To determine at which strain along [11-20] under uniaxial stress the uniaxial stress of Mo2TeSe3 (P3m1) comes to 0.86 GPa (within 0.09 GPa), we performed a series of SevenNet-0+D3(BJ) calculations with SevenNet 0.13.0. Runs can be carried out only at -1, -0.5, +0.5 and +1 %, with no intermediate settings.

The first run, at -0.5 %, gives -0.44 GPa.
With the current value too low, the choice of the next setting follows from the fact that more stretching needs more tensile stress. Accordingly, +0.5 % is calculated next and yields 0.43 GPa.
From a straight line through the last two points, the target should lie at roughly +0.99 %. The run at +1 %, the nearest setting available, yields 0.86 GPa.
This value is within the tolerance, so the search ends after three runs.